For SrSbSe2F (P4/nmm), the density depends on biaxial strain in the (001) plane. Which value gives 5.35 g/cm³, within 0.01 g/cm³? PBE+D3(BJ) calculations in Quantum ESPRESSO decide. For this search, the available settings are -2.4, -1.2, 0, +1.2 and +2.4 %. Values in between cannot be calculated.

At 0 %, the first run gives 5.42 g/cm³.

We know that stretching a crystal usually lowers its density. The current value is too high. This points to +1.2 % as the next setting. The result is 5.35 g/cm³. That is close enough to 5.35 g/cm³. The search stops after two runs.